Calculations with UPET at the PET-OMat-S level were used to find the pressure for which the volume per atom of Na (bcc) lies within 0.7 Å³ of 27.6 Å³. Only a fixed set of settings could be run, namely 0, 2, 4 and 8 GPa.

A first run at 0 GPa resulted in 36.9 Å³. It is known that pressure lowers the volume per atom. Because the current value was too high, this pointed to 4 GPa as the next setting, and the run there gave 27.5 Å³.

This falls within the tolerance, and the search was complete. An interpolation between the runs places the exact value of 27.6 Å³ at about 3.96 GPa.